For Hf2SiSnO8 (I-4m2), the question is which biaxial strain in the (100) plane gives a density of 6.954 g/cm³ within 0.020 g/cm³. Each run is a PBEsol calculation in the unnamed plane-wave code. The answer is limited to the computed settings, which are 0, +1.5, +3 and +4.5 %.

The first run, at 0 %, gives 7.337 g/cm³. The value so far is too high. Since stretching a crystal usually lowers its density, the next run uses +1.5 %, which gives 7.215 g/cm³.

The last two results, joined by a straight line, point to about +4.7 %. At +4.5 %, the nearest setting, the result is 6.949 g/cm³. This is within the tolerance of the target, and the search ends after three runs.